For Pd8SiGe3 (Pmm2), the aim is to find the pressure at which the lattice parameter b comes to 5.5017 Å within 0.0100 Å. Calculations with PBEsol, carried out in VASP, settle the matter. It should be kept in mind that the available settings are restricted to 0, 4, 8 and 16 GPa, and no calculation can be performed between or beyond them.

We begin at 0 GPa, where the calculation gives 5.5672 Å. It is known that pressure usually shortens the lattice parameters. With the current value too high, this fixes the side on which the search must continue, and the run with 8 GPa returned 5.4519 Å. The last two runs, joined by a straight line, suggest that the target is reached at about 4.5 GPa. We therefore take 4 GPa, the nearest setting, and obtain 5.5033 Å. This meets the target 5.5017 Å within the tolerance, which concludes the search after three runs.